Screening crystals that contain gallium by band gap

I look for a band gap of 3.20 eV, within 0.10 eV, among 13 crystals that contain gallium. The calculations are done with PBE in ABINIT 10.8.3, one crystal at a time. These values rest on structures that had already been relaxed, using PBEsol rather than the present method. I already know the mean atomic mass of all candidates. Here it is:

```json
[
  {"candidate": "VGaC2 (P3m1)", "mean atomic mass (u)": 36},
  {"candidate": "GaRu (CsCl type)", "mean atomic mass (u)": 85},
  {"candidate": "Al7GaN8 (Pmm2)", "mean atomic mass (u)": 23},
  {"candidate": "Ga2Pt (antifluorite)", "mean atomic mass (u)": 112},
  {"candidate": "AlGa2As3 (I-4m2)", "mean atomic mass (u)": 65},
  {"candidate": "GaIn2As3 (I-4m2)", "mean atomic mass (u)": 87},
  {"candidate": "Ga4AgAu (Pmn2_1)", "mean atomic mass (u)": 97},
  {"candidate": "AlGaO3 (R3m)", "mean atomic mass (u)": 29},
  {"candidate": "Al3Ga3As4P2 (Cm)", "mean atomic mass (u)": 54},
  {"candidate": "GaAlAs2 (R3m)", "mean atomic mass (u)": 62},
  {"candidate": "Sc3GaN4 (P-43m)", "mean atomic mass (u)": 33},
  {"candidate": "MgGaInO4 (R3m)", "mean atomic mass (u)": 39},
  {"candidate": "YSc2GaN4 (C2/m)", "mean atomic mass (u)": 38}
]
```

I rely on a pattern seen earlier for crystals that contain gallium: those with a higher mean atomic mass mostly show a smaller band gap.

My first choice is Sc3GaN4, with a result of 2.03 eV. The value falls short, so I look for a lower mean atomic mass and pick Al7GaN8, at 23 u. Its result is 3.24 eV. The result lies within the tolerance of the target, which makes this the crystal I wanted.